At what biaxial strain in the (001) plane does the density of ZrHf3O8 (Amm2) reach 9.06 g/cm³, within 0.02 g/cm³? Calculations with PET-MAD-S 1.6 in UPET are used to answer this. The available settings are limited to 0, +1, +2 and +3 %.

The first run, at +1 %, gives 9.21 g/cm³. The value so far is too high. Since stretching a crystal usually lowers its density, the next setting is +3 %, which gives 8.91 g/cm³. Drawing a straight line through the last two results gives about +2.0 % for the target. We use +2 %, the nearest available setting, and obtain 9.06 g/cm³. With this result inside the tolerance, the search is complete after three runs.